## Screening crystals that contain cobalt for a given Debye temperature

Aim: among 12 crystals that contain cobalt, find one with a Debye temperature of 438.59 K (tolerance 6.00 K). Each candidate is calculated in turn with SevenNet-l3i5, using SevenNet. Volume per atom for each candidate, from earlier calculations:

```
candidate    structure  volume per atom (Å³)
V2CoNiSiGe  I2_12_12_1                  13.9
CoCuRhIr          P3m1                  13.1
HfCoPt6         P4/mmm                  15.6
CoNi4             I4/m                  10.8
AlCoAg             R3m                  14.9
CoNiRu2           P2/m                  12.6
Co2NiSn         P4/mmm                  13.1
Co6NiPt          P-6m2                  11.5
Co3Ru4            R-3m                  12.7
CoRhIr2           C2/m                  13.7
Fe2CoNi2          P4/m                  11.1
Al2Co2Cu        I4/mmm                  12.4
```

Guide for the search: among crystals that contain cobalt, the volume per atom and the Debye temperature have mostly moved in opposite directions in earlier results, a larger volume per atom going with a lower Debye temperature. Began with Al2Co2Cu and got 414.62 K. Since the last result is too low, tried Co6NiPt (a smaller volume per atom, 11.5 Å³) and got 374.73 K. The result for Co6NiPt moved away from the target, against the rule of thumb, so volume per atom is not all that counts. Carrying on. Result below target. Next candidate CoNi4, whose volume per atom of 10.8 Å³ is smaller. It gives 493.50 K. Linear estimate from the last two results: target near a volume per atom of 11.1 Å³. Closest remaining candidate is Fe2CoNi2 (11.1 Å³). Result: 442.36 K. Match found: this is the crystal that was looked for. Search closed.